Using VASP with PBEsol, we change the pressure for CoHSe2 (Cmcm) until its volume per atom lies within 0.1 Å³ of 14.6 Å³. No setting other than 0, 2.5, 5 and 10 GPa can be run.

A first calculation at 0 GPa yields 16.1 Å³. So far the result is too high, and pressure lowers the volume per atom. The search therefore moves to 5 GPa and obtains 15.3 Å³. A straight line through the last two runs reaches the target near 9.4 GPa. The nearest available setting is 10 GPa, which gives 14.6 Å³. That meets the target 14.6 Å³ within the tolerance. Search complete after three runs.